Which of 10 crystals of space group P6_3/mmc has a maximum zone-centre phonon frequency without LO shift of 137 cm⁻¹, within 20 cm⁻¹? We calculate the maximum zone-centre phonon frequency without LO shift with PBEsol in the unnamed plane-wave code, one candidate after another.

The following table shows the volume per atom of each candidate, taken from earlier calculations.

```
candidate  volume per atom (Å³)
Hf2InN                     16.4
AgAuSe                     19.0
ZrInNi2                    15.6
VCu3                       12.0
Zr4SiC3                    14.3
BaTiO3                     13.0
NaAuSe                     22.6
SrCuP                      20.1
TaCr2                      13.5
HfCu3                      14.0
```

Among crystals of space group P6_3/mmc, a larger volume per atom mostly goes with a lower maximum zone-centre phonon frequency without LO shift, according to earlier results. The search uses this to pick the next candidate.

The search starts at VCu3, whose maximum zone-centre phonon frequency without LO shift is 276 cm⁻¹. The value exceeds the target, so we move to Zr4SiC3, whose volume per atom of 14.3 Å³ is larger. It gives 633 cm⁻¹. The result for Zr4SiC3 moves away from the target, against the rule of thumb, so the volume per atom does not decide the matter on its own. We continue with NaAuSe, whose volume per atom is larger at 22.6 Å³, because the last result is too high. This yields 147 cm⁻¹. The value lies within the tolerance, so this is the crystal in question and no further candidates need checking.